### Finding a target Debye temperature among crystals that contain platinum

Target: a Debye temperature of 304.51 K, tolerance 10.00 K, among 15 crystals that contain platinum. The calculations use PBE in CP2K and treat one candidate at a time.

The mean atomic mass of every candidate is already known:

| candidate | structure | mean atomic mass (u) |
|---|---|---|
| LiPt | CsCl type | 101.01 |
| LuPtBi | half-Heusler | 193.01 |
| NiPtAs4 | P2_1/c | 92.24 |
| PtGe | CsCl type | 133.86 |
| PtIrWMo | Pmm2 | 166.77 |
| Al3CuPt | P3m1 | 67.91 |
| ScPtSb | half-Heusler | 120.60 |
| Al4CuPt | P4/mmm | 61.09 |
| CoPtSi | half-Heusler | 94.03 |
| ZrPtGe | half-Heusler | 119.64 |
| CdPt3 | Cu3Au type | 174.41 |
| HfPtGe | half-Heusler | 148.73 |
| CuPtSb | half-Heusler | 126.80 |
| MnPtSb | half-Heusler | 123.93 |
| Ni3PtSiGe3 | Pm | 77.14 |

In crystals that contain platinum, a higher mean atomic mass usually comes with a lower Debye temperature, according to earlier results. The search relies on this.

For ScPtSb, the first candidate, the calculation gives 288.33 K. The result falls short of the target. We move to a lower mean atomic mass and pick ZrPtGe (119.64 u), which gives 305.13 K. The result matches the target of 304.51 K within the tolerance. This is the crystal the search looks for.